For ZrTiO4 (Cmmm), the task is to find the biaxial strain in the (001) plane at which the mean nearest-neighbour distance comes to 1.9934 Å, give or take 0.0020 Å. The runs were done with LDA in VASP. Since the calculations can only be done at 0, +1.2, +2.4 and +3.6 %, the question really comes down to which of these settings gets closest.

I started at 0 %, which gives 1.9705 Å.

The current result is too low, and stretching a crystal usually moves its atoms apart. Putting those two together, the next setting to try was +1.2 %. It gave 1.9821 Å.

The last two points, joined by a straight line, hit the target at about +2.4 %. The nearest setting to that is +2.4 %, which comes out at 1.9938 Å.

Since this is within the tolerance, the search is finished, with three runs in total.

So you can follow the steps, I have put all the runs in a table in the order they were made.

```
strain (%),mean nearest-neighbour distance (Å)
0,1.9705
1.2,1.9821
2.4,1.9938
```